We look for the biaxial strain in the (001) plane at which Ca2Cr2O5 (Pbam) has a strain normal to the plane of -1.4 %, within 0.1 %, and run r2SCAN calculations in the unnamed code to find it. We can run the calculations only at -2, -1, +1 and +2 %.

We start at +1 % and get -0.7 %. The current value is too high. Physics tells us that a crystal that is stretched in a plane usually gets thinner across it. On that basis we pick +2 % next and get -1.4 %. That is close enough to the target of -1.4 %, and the search ends.